## Share of Lu replaced by Hf as a control on the density of states near the Fermi level of LuBi (rock salt)

Which share of Lu replaced by Hf gives LuBi (rock salt) a density of states near the Fermi level of 0.248 states/eV per atom, within 0.007 states/eV per atom, is the question here, and calculations with PBEsol in VASP 6.6.1 settle it. We restrict the runs to 0, 6.25, 12.5 and 25 %, and no intermediate settings are computed.

A first run at 6.25 % returns 0.205 states/eV per atom. The value lies below the target. One run alone does not reveal the direction, so we try 0 % next and obtain 0.169 states/eV per atom.

Drawing a straight line through the two latest results puts the target near 13.7 %. At 12.5 %, the closest setting on offer, the result is 0.249 states/eV per atom. This meets the target of 0.248 states/eV per atom within the tolerance, so no further runs are needed.